Locating the biaxial strain in the (001) plane at which ZrHf3Si4 (Pm) reaches a set volume per atom

At which biaxial strain in the (001) plane does the volume per atom of ZrHf3Si4 (Pm) reach 17.10 Å³, within 0.05 Å³? We answer this with PBE calculations in GPAW 26.7.0. The available runs cover -2.4, -1.2, 0, +1.2 and +2.4 % and no other settings.

Starting from 0 %, the calculation returns 17.36 Å³. Setting −2.4 % is tried next and gives 16.89 Å³. The choice follows from the last result being too high, since stretching a crystal usually gives it more volume.

A linear estimate from the last two runs puts the target near −1.3 %. We run at −1.2 %, the closest available setting, and obtain 17.12 Å³. That meets the target of 17.10 Å³ within the tolerance. The search ends after three runs.